## A wanted electron affinity among films with (001) faces

Goal: an electron affinity of 3.76 eV, with a tolerance of 0.20 eV. Candidates: 15 films with (001) faces. Method: PBEsol in CP2K, one crystal per run. The band gap of every candidate is known from earlier calculations and listed below.

```
candidate,crystal structure,film,band gap (eV)
Si(001),diamond,"10.9 Å, H-capped",1.19
SrS(001),–,"15 Å, Sr at the surface",2.26
Li2Cu4S3(001),–,"8 Å, Li at the surface",0.32
TaCuS3(001),Pnma,17.5 Å,0.30
Ba2PbO4(001),I4/mmm,19.9 Å,1.37
ZrNF(001),P2_1/c,10.6 Å,1.78
Ba2SnO4(001),–,"13 Å, Ba at the surface",2.30
Ge(001),diamond,"15.6 Å, H-capped",0.51
Sr2NF(001),–,"13 Å, F at the surface",1.17
Sr10Br2N5F3(001),–,"13 Å, Br at the surface",1.17
LaTaO4(001),P2_1/c,11.5 Å,3.91
LaBiO4(001),–,"10 Å, O at the surface",0.49
PdSeS(001),P2_1/c,5.8 Å,0.58
PbS(001),rock salt,15.0 Å,0.66
HfO2(001),rutile,4.8 Å,2.61
```

For films with (001) faces, a larger band gap has mostly come with a smaller electron affinity in earlier results, and the choice uses this.

To begin, PdSeS(001) was calculated. It gives 4.68 eV. Too high. A crystal with a larger band gap comes next: Si(001), at 1.19 eV. It gives 3.80 eV. With this result, the crystal sought is identified.